Among 8 point defects in crystals that contain nitrogen, a crystal with a maximum gap near the Fermi level of 0.931 eV (tolerance 0.070 eV) is sought. Each candidate is calculated separately with PBEsol in the unnamed code. The distance to the site's neighbours of each candidate, known from earlier calculations, is listed below.

\begin{tabular}{lrrr}
\hline
candidate & crystal structure & defect & mean distance to neighbours (Å) \\
\hline
Ge3N4 & P31c & O-doped, cell of 28 atoms & 1.92 \\
GaN & wurtzite & Te-doped, cell of 36 atoms & 2.25 \\
ZnSiN2 & I-42d & Ga-doped, cell of 40 atoms & 1.99 \\
AlBN2 & Pmc2\_1 & Si-doped, cell of 64 atoms & 1.80 \\
Ta3NbN4O4 & Cm & 12.5\% C & 1.99 \\
ScAlN2 & Cm & Si-doped, cell of 36 atoms & 2.00 \\
Hf2CN4 & P-3m1 & Sn-doped, cell of 28 atoms & 2.09 \\
Y3InN4 & I4/mmm & Sn-doped, cell of 32 atoms & 2.40 \\
\hline
\end{tabular}

The choice is guided by earlier results for point defects in crystals that contain nitrogen: in these, the maximum gap near the Fermi level is mostly smaller where the distance to the site's neighbours is larger.

Starting with Sn-doped Hf2CN4, the calculation yields a maximum gap near the Fermi level of 1.609 eV. The value is too high. Te-doped GaN, with its larger distance to the site's neighbours of 2.25 Å, is calculated next and yields 0.903 eV. The value lies within the tolerance around the target of 0.931 eV, so this crystal is the one sought.